## Progress report: searching crystals that contain phosphorus for a chosen maximum zone-centre phonon frequency without LO shift

Which of the 10 crystals that contain phosphorus reaches a maximum zone-centre phonon frequency without LO shift of 372.07 cm⁻¹, within 5.00 cm⁻¹? We answer this by calculating candidates one at a time with MACE-MPA-0 in MACE. Below are the values of bulk modulus for all candidates, as obtained in earlier calculations.

\begin{tabular}{lrr}
\hline
candidate & structure & bulk modulus (GPa) \\
\hline
AlAgAs2P2 & C2 & 40.0 \\
TaP4 & C2/c & 118.1 \\
CdSnP2 & R3m & 53.1 \\
Ca4SbPO & I4mm & 47.1 \\
GaIn3P4 & Amm2 & 69.3 \\
Al3P2N & Imm2 & 114.8 \\
Ga3As2P & P3m1 & 71.5 \\
Al4GaP5 & Imm2 & 92.5 \\
Al2Ga3InP6 & P3m1 & 81.8 \\
Li4Mn4As3P & Amm2 & 68.9 \\
\hline
\end{tabular}

For crystals that contain phosphorus, previous results suggest that the bulk modulus and the maximum zone-centre phonon frequency without LO shift tend to rise together: a higher bulk modulus mostly means a higher maximum zone-centre phonon frequency without LO shift. The search makes use of this.

The search begins with Al3P2N, with a maximum zone-centre phonon frequency without LO shift of 594.16 cm⁻¹.

That is too high, so the next candidate should have a lower bulk modulus. We chose Ca4SbPO, whose bulk modulus is 47.1 GPa, and it gives 375.08 cm⁻¹.

This is within the tolerance, so this crystal is the one sought.